Calculations with PBEsol in GPAW are used to determine the thickness of a film with (11-20) faces at which TaB2 (P6/mmm) has a work function of 5.200 eV, within 0.020 eV. Calculations are available only at 4.6, 6.2, 7.7 and 9.3 Å, so the question can be answered only for these settings.

At 9.3 Å, the initial calculation yields 4.817 eV.

Because the opening run at the extreme end of the range already produced a value below the target, the search could move in one direction only. At 7.7 Å the result was 4.818 eV.

The direction of the last step was correct, but the target was not reached. Continuing to 6.2 Å gives 4.880 eV.

Since the last step did not go far enough, the setting is moved further in the same direction, to 4.6 Å, where the result is 5.209 eV.

In total four runs were needed, as this result falls within the tolerance.